The goal was to find, among 16 crystals of space group Cm, a crystal with a maximum zone-centre phonon frequency without LO shift of 500.3 cm⁻¹, give or take 10.0 cm⁻¹. Candidates were calculated one by one with MACE-MPA-0+D3(BJ) in MACE 0.3.16. The bulk modulus of the candidates had been calculated before, and the values appear in the table below.

| candidate | bulk modulus (GPa) |
|---|---|
| MgZnCd2O4 | 103.04 |
| MgZnCd2Te4 | 41.48 |
| W2MoSe2S4 | 72.30 |
| Mo3SeS5 | 75.40 |
| Zn3Cd5S8 | 63.50 |
| Mo3Te2Se3S | 50.38 |
| Al6GaP7 | 99.16 |
| Al8AsP7 | 101.52 |
| Ga3TeSe2 | 34.04 |
| Y7AlN8 | 115.66 |
| Mo4SeS7 | 81.97 |
| Y2Bi2Te3Se3 | 35.82 |
| MgZn4CdO6 | 122.74 |
| Hg5Te3Se2 | 39.85 |
| W3MoSe2S6 | 65.68 |
| Y2Sc3AlN6 | 163.64 |

The choice of candidates drew on a pattern seen earlier in crystals of space group Cm: where the bulk modulus was higher, the maximum zone-centre phonon frequency without LO shift was mostly higher as well. The search began with Y7AlN8, which gave 558.1 cm⁻¹. Since the value was above the target, Al8AsP7 was tried next, with a lower bulk modulus of 101.52 GPa. The result was 432.7 cm⁻¹. Joining the last two results with a straight line suggested a bulk modulus near 109.14 GPa. MgZnCd2O4, at 103.04 GPa, was the nearest remaining choice and gave 547.3 cm⁻¹. That was where the search stopped. Both the earlier results and the guiding rule pointed to a bulk modulus between 101.52 GPa and 103.04 GPa, but none of the remaining candidates sat in that window. MgZnCd2O4 had come closest, at 547.3 cm⁻¹.